Finding the biaxial strain in the (100) plane that gives CaTiSiO5 (C2/c) a chosen band gap

The question here is at which biaxial strain in the (100) plane the band gap of CaTiSiO5 (C2/c) reaches 2.79 eV, within 0.01 eV. We answer it with LDA calculations in CP2K. The available settings are limited to 0, +1.5, +3 and +4.5 %.

We start at +1.5 % and get 2.97 eV. Since the value is too high and one run shows no direction, we add a run at +3 %. It comes out at 2.88 eV.

A straight line through the last two runs reaches the target at about +4.5 %. The nearest setting available is +4.5 %, which gives 2.79 eV. This lies within the tolerance around the target of 2.79 eV, and the search stops after three runs.

The following table gathers every run described so far, listed in the order they were made.

```
strain (%)	band gap (eV)
1.5	2.97
3	2.88
4.5	2.79
```